# Mean nearest-neighbour distance of BiSbTe3 (R3m) as a function of shear strain between [11-20] and [1-100]

This section determines the shear strain between [11-20] and [1-100] at which the mean nearest-neighbour distance of BiSbTe3 (R3m) reaches 3.0473 Å, within 0.0010 Å. The question is answered by calculations with PBE+D3(BJ) in the unnamed plane-wave code. Calculations can be performed only at the following settings: 0, +1.5, +3 and +4.5 %.

The first run, at +4.5 %, gives 3.0397 Å. A result below the target at the outermost setting leaves only one direction open for the search. The calculation proceeds to +1.5 %, which gives 3.0550 Å. A straight line fitted to the last two values meets the target at approximately +3.0 %. The run at +3 %, the setting closest to this estimate, returns 3.0476 Å. The target is thereby reached within the tolerance, and the search closes after three runs.